### Search for a specific mean nearest-neighbour distance among crystals of space group R3m that contain arsenic

The aim was to find, among 10 crystals of space group R3m that contain arsenic, a crystal whose mean nearest-neighbour distance is 2.15 Å to within 0.02 Å. Each candidate was calculated separately using SevenNet-l3i5 in SevenNet.

For guidance, the table gives the known mean atomic mass of every candidate.

| candidate | mean atomic mass (u) |
|---|---|
| Al4SbAs2P | 51.3 |
| Al3Ga2Sb2As3 | 68.9 |
| TiCrAsC | 46.7 |
| Ga4SbAs2P | 72.7 |
| Al2GaInAs2P2 | 56.3 |
| GaInSbAs | 95.3 |
| Al2Ga3As3P2 | 55.0 |
| AlIn3As2P2 | 72.9 |
| B4SbAs5 | 54.0 |
| Ga5As2P3 | 59.1 |

The choice of the next candidate is guided by earlier results for crystals of space group R3m that contain arsenic, in which a higher mean atomic mass mostly coincided with a larger mean nearest-neighbour distance.

The calculation for Al4SbAs2P, the first candidate, gives 2.47 Å.

The value is too high. Moving to a lower mean atomic mass, the next candidate was TiCrAsC, with 46.7 u, and it gave 2.16 Å.

This is the crystal in question, and the search ends after two runs.